Which of 12 crystals of space group Imm2 comes to a bulk modulus of 71.5 GPa, within 1.0 GPa, was determined through successive Stillinger-Weber calculations in LAMMPS, one candidate per run.

The table below lists the candidates together with their mean nearest-neighbour distance, taken from earlier calculations.

| candidate | mean nearest-neighbour distance (Å) |
|---|---|
| Hg5Te2Se2S | 2.647 |
| Zn2HgSeS2 | 2.409 |
| ZnCd2Hg2S5 | 2.477 |
| ZnCdHgS3 | 2.442 |
| ZnCdHgSe3 | 2.547 |
| Hg5Te4S | 2.692 |
| Cd5Hg2Te6Se | 2.748 |
| Cd2HgSeS2 | 2.546 |
| Cd3Te2Se | 2.688 |
| ZnCdHgTe3 | 2.728 |
| ZnHg4Se3S2 | 2.501 |
| Cd4HgS5 | 2.527 |

The choice was guided by earlier results for crystals of space group Imm2, in which a larger mean nearest-neighbour distance usually accompanied a lower bulk modulus. The first candidate is ZnHg4Se3S2, whose bulk modulus comes out as 61.2 GPa. This is too low, so a crystal with a smaller mean nearest-neighbour distance is taken next: Zn2HgSeS2, with a mean nearest-neighbour distance of 2.409 Å. It gives 71.5 GPa. This crystal is therefore the one that was sought, and the search ended there.